Selecting from crystals of space group Pmmm that contain molybdenum by density of states near the Fermi level

The question is which of 9 crystals of space group Pmmm that contain molybdenum has a density of states near the Fermi level of 0.41 states/eV per atom to within 0.01 states/eV per atom. The density of states near the Fermi level is obtained candidate by candidate from PBE calculations in CP2K. The calculations use crystal structures that had already been relaxed with another method, PBEsol.

For each candidate, the mean atomic mass is known in advance, as the following table shows.

| candidate | mean atomic mass (u) |
|---|---|
| NbW2Mo | 139.1 |
| ZrNbMo2Si4 | 61.0 |
| HfMoB4 | 52.9 |
| VMoB4 | 31.7 |
| TaMoB4 | 53.4 |
| NbMoB4 | 38.7 |
| TaNbMo2Si4 | 72.3 |
| Zr2HfMoSi4 | 71.2 |
| TiMoB4 | 31.2 |

To decide which candidate to try, we rely on earlier results for crystals of space group Pmmm that contain molybdenum, in which those with a higher mean atomic mass mostly also have a higher density of states near the Fermi level. The search starts with TaNbMo2Si4, for which the result is 0.59 states/eV per atom. That is too high, so the next candidate should have a lower mean atomic mass: TiMoB4, with 31.2 u, which gives 0.33 states/eV per atom. The linear estimate from the last two results is a mean atomic mass of roughly 43.8 u. Among those left, NbMoB4, at 38.7 u, is nearest, and its calculation gives 0.40 states/eV per atom. This crystal satisfies the target of 0.41 states/eV per atom, which ends the search.